### Which biaxial strain in the (100) plane gives TaW (Cmme) the wanted mean nearest-neighbour distance

This search finds the biaxial strain in the (100) plane that gives TaW (Cmme) a mean nearest-neighbour distance of 2.7638 Å, within 0.0007 Å. Each run is an EAM calculation in LAMMPS 22 Jul 2025. The accessible settings are limited to -1, -0.5, 0, +0.5 and +1 %.

At 0 %, the first run yields 2.7600 Å. The current value is too low, and stretching a crystal usually moves its atoms apart. This points to +0.5 % as the next setting. It gives 2.7634 Å. This is within the tolerance, so the search ends.